Among 11 crystals that contain scandium, you look for a shear modulus of 37 GPa, with a tolerance of 2 GPa. The calculations run one by one in the chgnet package with CHGNet 0.3.0. We start from known values. The next table gives the mean nearest-neighbour distance of each candidate from earlier work.

```
candidate            mean nearest-neighbour distance (Å)
ScIn3N4 (R3m)                                      2.161
Sc2FeRuO6 (R3)                                     2.043
K2NaScF6 (Fm-3m)                                   2.257
ScAl2 (cubic Laves)                                2.832
MgSc (CsCl type)                                   3.099
La2ScAlO6 (P4/mmm)                                 2.087
Cs2KScV2O8 (P3m1)                                  2.045
Sc2Si2O7 (C2/m)                                    1.723
LaScAlBiO6 (R3)                                    2.044
ScFeBi2O6 (R3)                                     2.098
ScMn2BiO6 (R3)                                     2.042
```

The choice follows a trend from earlier results for crystals that contain scandium. Where the mean nearest-neighbour distance is larger, the shear modulus is mostly lower.

MgSc comes first, with a shear modulus of 7 GPa. The result lies below the target. You move to a smaller mean nearest-neighbour distance and pick K2NaScF6 (2.257 Å), which yields 16 GPa. To raise the value, you take ScMn2BiO6, with a smaller mean nearest-neighbour distance (2.042 Å), and obtain 37 GPa. ScMn2BiO6 yields 37 GPa and meets the target. This takes three runs in total.